Selecting from crystals that contain fluorine by volume per atom

Which of 12 crystals that contain fluorine has a volume per atom of 8.79 Å³, within 0.40 Å³? The volume per atom is calculated with WC in SIESTA, one candidate at a time. The candidates and their known mean atomic masses are as follows.

```
candidate	structure	mean atomic mass (u)
HfPbO2F2	R3m	76
BaCuSF	P4/nmm	63
Ga4P3F3	Cm	43
CsCaF3	cubic perovskite	46
GaH3NF3	Aem2	18
TiNF	half-Heusler	27
LiYF4	I4_1/a	29
RbKCa2F6	Fm-3m	32
Li4CuAsF3	P6/mmm	25
Rb4LiF5	R-3m	44
Ca2Cl3F	Pmn2_1	34
KMg2ScF8	Cm	24
```

Among crystals that contain fluorine, a higher mean atomic mass mostly goes with a larger volume per atom, according to earlier results. The search uses this as a guide.

First comes KMg2ScF8, with a volume per atom of 13.06 Å³.

Since the value is too high, GaH3NF3 is chosen next for its lower mean atomic mass, 18 u. It gives 8.95 Å³.

The result meets the target value 8.79 Å³. This crystal is the one sought, found after two runs.